Target minimum direct gap for KAlSiO4 (P31c): a search over biaxial strain in the (0001) plane

Using GLLB-SC in GPAW, I look for the biaxial strain in the (0001) plane at which KAlSiO4 (P31c) reaches a minimum direct gap of 8.784 eV, within 0.010 eV. The crystal structures were relaxed beforehand with PBEsol. I can run calculations only at the following settings: -3, -2, -1 and 0 %.

Starting at 0 %, I get 8.634 eV. My first run used the setting at one end of the range, and its result came out too low. That leaves only settings on one side, so I ran −2 % next, which gives 8.777 eV. It matches the target of 8.784 eV within the tolerance. Search complete.